Which of 15 molybdenum vacancies in crystals that contain tellurium has a defect formation energy of 3.07 eV, within 0.10 eV? We calculate the defect formation energy one candidate at a time with rev-vdW-DF2 in VASP 6.6.1.

Earlier calculations give the outward shift of the neighbours for every candidate, as the following table shows.

<table>
<tr><th>candidate</th><th>crystal structure</th><th>defect</th><th>mean outward shift of neighbours (Å)</th></tr>
<tr><td>Mo4Te3Se2S3</td><td>Cm</td><td>Mo vacancy (next to 2 S, 2 Se and 2 Te), cell of 23 atoms</td><td>-0.02</td></tr>
<tr><td>WMo3Te7S</td><td>P3m1</td><td>Mo vacancy (site 3 of 3), cell of 35 atoms</td><td>-0.08</td></tr>
<tr><td>Mo4Te7S</td><td>P3m1</td><td>Mo vacancy (site 4 of 4), cell of 35 atoms</td><td>0.06</td></tr>
<tr><td>MoTeS</td><td>P3m1</td><td>Mo vacancy (site 4 of 4), cell of 35 atoms</td><td>-0.08</td></tr>
<tr><td>Mo4Te2SeS5</td><td>P3m1</td><td>Mo vacancy (site 4 of 4), cell of 35 atoms</td><td>0.03</td></tr>
<tr><td>Mo2Te3S</td><td>P3m1</td><td>Mo vacancy (next to 3 S and 3 Te), cell of 23 atoms</td><td>-0.02</td></tr>
<tr><td>WMoTe4</td><td>Pmma</td><td>Mo vacancy, cell of 23 atoms</td><td>-0.08</td></tr>
<tr><td>WMoTe2S2</td><td>P3m1</td><td>Mo vacancy, cell of 23 atoms</td><td>-0.05</td></tr>
<tr><td>Mo4Te6SeS</td><td>P3m1</td><td>Mo vacancy (site 2 of 4), cell of 35 atoms</td><td>-0.09</td></tr>
<tr><td>TiMoTe4</td><td>P-6m2</td><td>Mo vacancy, cell of 23 atoms</td><td>-0.06</td></tr>
<tr><td>Mo4Te7Se</td><td>Pm</td><td>Mo vacancy (site 1 of 4), cell of 23 atoms</td><td>-0.05</td></tr>
<tr><td>MoTeSe</td><td>P6_3mc</td><td>Mo vacancy, cell of 23 atoms</td><td>-0.07</td></tr>
<tr><td>Mo2TeSe2S</td><td>P3m1</td><td>Mo vacancy (next to 3 S and 3 Se), cell of 23 atoms</td><td>0.01</td></tr>
<tr><td>W2Mo2Te7Se</td><td>P3m1</td><td>Mo vacancy (site 2 of 2), cell of 35 atoms</td><td>-0.09</td></tr>
<tr><td>Mo2TeS3</td><td>P3m1</td><td>Mo vacancy (next to 3 S and 3 Te), cell of 23 atoms</td><td>-0.06</td></tr>
</table>

Earlier results for molybdenum vacancies in crystals that contain tellurium suggest a rule of thumb. If the outward shift of the neighbours is larger, the defect formation energy is mostly higher as well, and this steers the search. For the Mo vacancy in Mo4Te3Se2S3, the first candidate, we get 4.38 eV. Too high, so we pick the Mo vacancy in Mo4Te6SeS, with a smaller outward shift of the neighbours of -0.09 Å, and get 3.16 eV. The search therefore ends with this crystal as the one we are looking for.